# Matching a wanted maximum zone-centre phonon frequency without LO shift among crystals of space group P6_3/mmc

Our goal is a crystal with a maximum zone-centre phonon frequency without LO shift of 547.3 cm⁻¹, within 40.0 cm⁻¹, among 11 crystals of space group P6_3/mmc. With PBE in VASP 6.6.1, we calculate one candidate at a time until we find one. The following table shows the volume per atom for each candidate, as obtained in earlier calculations.

| candidate | volume per atom (Å³) |
|---|---|
| AlAuSe2 | 23.7 |
| KNbSe2 | 23.3 |
| CaReH9 | 8.4 |
| K3Sb | 44.2 |
| CsCaBr3 | 40.0 |
| RbH | 33.0 |
| K2CO3 | 17.2 |
| LiGaO2 | 11.2 |
| YAgO2 | 16.8 |
| YAuO2 | 16.8 |
| YCuO2 | 15.6 |

Among crystals of space group P6_3/mmc, earlier results show that the maximum zone-centre phonon frequency without LO shift is mostly lower when the volume per atom is larger, which gives us a sensible order in which to test the candidates. As a first candidate we take YCuO2, which gives 701.0 cm⁻¹. Since we are above the target, the next candidate should have a larger volume per atom. We choose K2CO3, whose volume per atom is 17.2 Å³, and get 1371.9 cm⁻¹. Contrary to the rule of thumb, K2CO3 takes us further from the target. Clearly the volume per atom does not decide everything, and the search goes on. Because the value is above the target, we look for a larger volume per atom and take CsCaBr3 (40.0 Å³). Its result is 265.7 cm⁻¹. A straight line through the last two results puts the target at a volume per atom of about 34.2 Å³. Nearest remaining: RbH (33.0 Å³), which gives 552.7 cm⁻¹. The search among the crystals is complete, since this one meets the target of 547.3 cm⁻¹.